Runs with PBEsol in Quantum ESPRESSO are used to find the strain along [001] under uniaxial stress at which BaLaGaO4 (I4mm) reaches a minimum direct gap of 3.230 eV. A deviation of up to 0.007 eV is accepted. The crystal structures were relaxed beforehand with PBE. Calculations can be done for -3, -1.5, 0, +1.5 and +3 % and for no other setting.

We start at +3 %. The result is 3.081 eV. The first run at an extreme setting gave a value that was too low. This leaves settings on one side only. We therefore try 0 %. The result is 3.165 eV. Drawing a straight line through the last two results gives about −2.3 %. The nearest setting we can use is −3 %. There the value is 3.229 eV. The run at −3 % gives 3.229 eV, which meets the target of 3.230 eV. The search took three runs.